This section determines the share of P replaced by As at which TaP (I4_1md) has a linear thermal expansion coefficient at 300 K of 5.96 ×10⁻⁶/K, within 0.05 ×10⁻⁶/K, using PBEsol in VASP 6.6.1. Calculations can only be run at 0, 25, 50, 75 and 100 %.

The first run, at 0 %, gives 4.99 ×10⁻⁶/K.
Because the opening run already used the outermost setting and came out too low, the search could move in one direction only. The next run used 25 %, with the result 5.26 ×10⁻⁶/K.
The last two runs, joined by a straight line, point to about 90 %. Taking the nearest setting, 100 %, gives 5.94 ×10⁻⁶/K.
With 5.94 ×10⁻⁶/K at 100 %, the target of 5.96 ×10⁻⁶/K is met after three runs.